At which biaxial strain in the (001) plane does the volume per atom of Ga3AlN4 (P-43m) reach 11.05 Å³, within 0.01 Å³? Calculations with PBEsol in VASP answer this. Values are available at -0.8, 0, +0.8 and +1.6 %. Other settings have no entries.

First run: at 0 %, 11.14 Å³. Because stretching a crystal usually gives it more volume, a value that is too high calls for a move to −0.8 %. The run with −0.8 % gives 11.05 Å³. That is within the tolerance. In total the search took two runs.